Screening crystals that contain aluminium for a specified formation energy

Calculations with MACE-MPA-0 in MACE were used to find, among 9 crystals that contain aluminium, one whose formation energy is -0.4878 eV/atom, within 0.0900 eV/atom. One candidate was calculated at a time. Listed below is the volume per atom of each candidate, taken from earlier calculations.

```
candidate,structure,volume per atom (Å³)
AlGa2In9As12,Cm,28.219
MgAl,R-3m,19.552
LiAl5O8,Pmna,9.129
NbAlCoPt,Pmmm,14.409
NbAl2Ni,Heusler,14.082
ScAlIn2O6,R3,11.665
GaAlP2,Pm,20.819
Al3Ni2Cu,Pm,12.905
GaAlN2,P-6m2,10.665
```

For crystals that contain aluminium, a larger volume per atom has been found in earlier results to go mostly with a higher formation energy. The choice was guided by this.

The first calculation was done for GaAlN2 and gave a formation energy of -0.7800 eV/atom. Too low, so the search moved to a larger volume per atom, choosing ScAlIn2O6 at 11.665 Å³. It gave -2.5159 eV/atom. For ScAlIn2O6, the result went the wrong way, which shows that the volume per atom does not decide everything. The search was continued from there. To bring the result up, GaAlP2 was taken next, as its volume per atom of 20.819 Å³ is larger. It gave -0.5294 eV/atom. This crystal is therefore the one that was looked for, and the search was ended there.